Which of the crystals of three elements came closest to the wanted shear modulus

In this example we had 12 crystals of three elements and wanted to find one with a shear modulus of 99.64 GPa, within 3.00 GPa. We calculated the shear modulus with PET-OMat-S in UPET, one candidate at a time.

We began by looking up the mean nearest-neighbour distance of each candidate, which earlier calculations had already provided. These values are collected here.

| candidate | structure | mean nearest-neighbour distance (Å) |
|---|---|---|
| VW2N3 | P-6m2 | 2.15 |
| CoCuSn2 | P-3m1 | 2.58 |
| In4AuSb5 | R3m | 2.82 |
| TiZnNi2 | Pmmm | 2.56 |
| Al2Ni7Sn2 | P-6m2 | 2.42 |
| Ga2FeSe4 | I-42m | 2.44 |
| Al3SbAs2 | I-4m2 | 2.53 |
| TiCo2Mo | Cmmm | 2.61 |
| LaNbC2 | R-3m | 2.38 |
| Al3GaNi4 | P4/mmm | 2.50 |
| Gd3SbC | Pm-3m | 2.67 |
| ZrVNi4 | C2/m | 2.49 |

Our choice was guided by earlier results for crystals of three elements. In those, a larger mean nearest-neighbour distance had mostly come with a lower shear modulus. The first candidate was Al3SbAs2, and its shear modulus came out as 34.33 GPa. The last value was too low, so we looked for a smaller mean nearest-neighbour distance. With 2.15 Å, VW2N3 fit, and it gave 173.23 GPa. Using a linear estimate from the last two results, we expected the target at a mean nearest-neighbour distance of about 2.35 Å. Among the remaining candidates, LaNbC2 was nearest, at 2.38 Å. It gave 104.85 GPa. The last two results defined a straight line, which met the target at a mean nearest-neighbour distance of about 2.40 Å. We chose Al2Ni7Sn2 (2.42 Å) as the closest match and obtained 41.23 GPa. At this point the search stopped without a match. Based on the results so far and the rule that guided the search, the crystal we wanted should have had a mean nearest-neighbour distance between 2.38 Å and 2.42 Å, but none of the untried candidates fell in that range. The closest result came from LaNbC2, with 104.85 GPa.